# Screening crystals of space group P3m1 for a required transverse speed of sound

We look among 11 crystals of space group P3m1 for one with a transverse speed of sound of 2.798 km/s, to within 0.070 km/s. Each candidate is calculated separately with r2SCAN in the unnamed code.

The table below lists the mean nearest-neighbour distance of each candidate, taken from earlier calculations.

\begin{tabular}{lr}
\hline
candidate & mean nearest-neighbour distance (Å) \\
\hline
HfMoSi & 2.53 \\
Mg2Zn2SeS3 & 2.40 \\
AlCuPt & 2.55 \\
BeCd5Se3S3 & 2.47 \\
MgCdHgSe3 & 2.62 \\
TaNbC & 2.19 \\
Pt2RhIr & 2.69 \\
AlCuAg2 & 2.64 \\
Hf2TaC2N & 2.24 \\
ZnCdHgTe3 & 2.74 \\
Al2RhIr & 2.49 \\
\hline
\end{tabular}

We rely on a trend seen earlier for crystals of space group P3m1: where the mean nearest-neighbour distance is larger, the transverse speed of sound is mostly lower. This helps decide which candidate comes next.

First up is BeCd5Se3S3, with a calculated transverse speed of sound of 1.830 km/s.

To bring the value up toward the target, we try a smaller mean nearest-neighbour distance. Hf2TaC2N, at 2.24 Å, gives 3.735 km/s.

According to a straight line through the two most recent results, the target corresponds to a mean nearest-neighbour distance of about 2.35 Å. The candidate closest to this value is Mg2Zn2SeS3, with 2.40 Å, and it produces 2.762 km/s.

This crystal falls within the tolerance of the target, so the search ends with it.